The aim is to find the thickness of a film with (100) faces at which the mean nearest-neighbour distance of Al2Ru (Fddd) reaches 2.35 Å, within 0.01 Å, using r2SCAN calculations in the unnamed plane-wave code. We can run the calculations at 3.5, 5.9, 8.2 and 10.6 Å, and at no other settings.

At 10.6 Å, the first result is 2.50 Å. Starting from an end setting gave a result that is too high. The search therefore proceeds in the one direction left open, to 8.2 Å, where the result is 2.49 Å. Going further in the same direction, the run at 3.5 Å gives 2.35 Å. Here the result falls within the tolerance around the target 2.35 Å, and the search ends.